HfNiSi2 (Pmma): matching a target density by varying the pressure

We searched for the pressure that gave HfNiSi2 (Pmma) a density of 8.55 g/cm³, within 0.06 g/cm³. The calculations used PBE in VASP. We could run the calculations at 0, 3, 6 and 12 GPa and at no other settings.

At 0 GPa, the first run gave 8.03 g/cm³. We had a value that was too low. The physics was clear: pressure raises the density. So 6 GPa came next. Its result was 8.37 g/cm³. A straight line through the last two runs reached the target at about 9.2 GPa. The nearest available setting was 12 GPa. It gave 8.69 g/cm³. The search ended without a match. 6 GPa and 12 GPa sat next to each other, and the target of 8.55 g/cm³ lay between their results. Both missed the tolerance. 12 GPa was closer and gave 8.69 g/cm³. Straight-line interpolation placed the target near 9.4 GPa.